The task is to find, among 17 crystals that contain molybdenum, a crystal whose formation energy is -2.1905 eV/atom within 0.1000 eV/atom. Calculations with PBEsol in VASP 6.6.1 treat one candidate after another.

Known from earlier work, the mean nearest-neighbour distance of each candidate is shown below.

```json
[
  {"candidate": "ZrMoN2", "structure": "R-3m", "mean nearest-neighbour distance (Å)": 2.203},
  {"candidate": "MoGeS4", "structure": "Imma", "mean nearest-neighbour distance (Å)": 2.390},
  {"candidate": "NiPd2MoGe2", "structure": "P-4m2", "mean nearest-neighbour distance (Å)": 2.481},
  {"candidate": "V2MoSnO8", "structure": "Immm", "mean nearest-neighbour distance (Å)": 1.951},
  {"candidate": "TiMoSi3Ge", "structure": "Amm2", "mean nearest-neighbour distance (Å)": 2.623},
  {"candidate": "AgMo", "structure": "Cmme", "mean nearest-neighbour distance (Å)": 2.675},
  {"candidate": "TaNbMo2", "structure": "C2/m", "mean nearest-neighbour distance (Å)": 2.743},
  {"candidate": "CoNiCuMo", "structure": "I-4m2", "mean nearest-neighbour distance (Å)": 2.505},
  {"candidate": "MoSnS4", "structure": "Cmmm", "mean nearest-neighbour distance (Å)": 2.404},
  {"candidate": "IrMoO5", "structure": "Amm2", "mean nearest-neighbour distance (Å)": 1.883},
  {"candidate": "TiTa2Al8Mo", "structure": "Imm2", "mean nearest-neighbour distance (Å)": 2.680},
  {"candidate": "WMoP2O10", "structure": "P4mm", "mean nearest-neighbour distance (Å)": 1.641},
  {"candidate": "Hf2TiMoO8", "structure": "P-42m", "mean nearest-neighbour distance (Å)": 1.959},
  {"candidate": "MoAs2", "structure": "Pa-3", "mean nearest-neighbour distance (Å)": 2.537},
  {"candidate": "WMoO6", "structure": "Cmmm", "mean nearest-neighbour distance (Å)": 1.898},
  {"candidate": "NiPt4Mo2Si5", "structure": "Pm", "mean nearest-neighbour distance (Å)": 2.425},
  {"candidate": "Ni3Pt2MoSi6", "structure": "P4mm", "mean nearest-neighbour distance (Å)": 2.361}
]
```

Earlier results for crystals that contain molybdenum show that those with a larger mean nearest-neighbour distance mostly have a higher formation energy. This guides the choice among the candidates. For MoGeS4, calculated first, the result is -0.4360 eV/atom. To lower the result, we choose IrMoO5, whose mean nearest-neighbour distance of 1.883 Å is smaller. The calculation gives -1.3711 eV/atom. This is too high, so a crystal with a smaller mean nearest-neighbour distance is next: WMoP2O10, with 1.641 Å. It gives -2.1525 eV/atom. The search ends with WMoP2O10: its value of -2.1525 eV/atom meets the target.